Finding the biaxial strain in its plane that gives Sb2Te2Se (single layer) a chosen mean nearest-neighbour distance

We want the biaxial strain in its plane that brings the mean nearest-neighbour distance of Sb2Te2Se (single layer) to 3.002 Å, to within 0.002 Å. Calculations with PET-MAD-S 1.6 in UPET are used to find it. In this workflow the setting can take the values 0, +1.2, +2.4 and +4.8 % and nothing in between.

The first run, at 0 %, gives 2.992 Å.

The next run uses +1.2 %. It was chosen because the value so far is too low and because stretching a crystal usually moves its atoms apart. The result is 3.003 Å.

Since this is close enough to 3.002 Å, within the tolerance, no further runs are needed. The search took two runs in total.

An interpolation between the runs puts the exact value of 3.002 Å at about +1.09 %.